Controlling the change in volume per atom of CdTe (wurtzite) through the pressure

Calculations with PBEsol in Quantum ESPRESSO 7.5 were used to establish the pressure at which CdTe (wurtzite) attained a change in volume per atom of −3.205 %, with a tolerance of 0.200 %. The grid of settings comprised 0.5, 1, 1.5 and 2 GPa only.

A first calculation was made at 2 GPa and gave −4.256 %. A value that was too low came from the first run, which used an extreme setting. The remaining settings all lay on one side, so 1.5 GPa was taken next, with a result of −3.303 %. The result met the target of −3.205 % within the tolerance, so no further runs were made.